Task: search 10 crystals that contain titanium for a minimum direct gap of 4.0 eV within 0.1 eV, running GLLB-SC in GPAW 26.7.0 for one candidate at a time. The structures had been relaxed beforehand with a different method, PBE.

Each candidate's mean atomic mass is available from the start:

```
candidate          mean atomic mass (u)
ZrHf2TiO8 (P-4m2)                 52.01
TiTl2As2S6 (P-3)                  72.62
TiSi2GeN4O2 (P1)                  26.47
SrTiO3 (P4mm)                     36.70
TiPb3F10 (Pmmm)                   61.39
PbTiO3 (R32)                      60.61
TiSnPb2O6 (R3m)                   67.70
Zr2HfTiO8 (Amm2)                  44.73
ZrTiPb2O6 (I4mm)                  64.95
HfTiO4 (Pmmm)                     48.39
```

Guide: in earlier results for crystals that contain titanium, the minimum direct gap is mostly smaller where the mean atomic mass is higher.

We start with Zr2HfTiO8: 4.9 eV. The result is above the target, so we move to a higher mean atomic mass and take PbTiO3, at 60.61 u. Result: 1.8 eV. Linear estimate from the last two results: a mean atomic mass of about 49.34 u. The closest remaining candidate is HfTiO4, at 48.39 u. It gives 3.8 eV. After three runs, the search for 4.0 eV stops without a match. The results and the search rule require a mean atomic mass between 44.73 u and 48.39 u, and none of the remaining candidates lies in that interval. The nearest value found was 3.8 eV, for HfTiO4.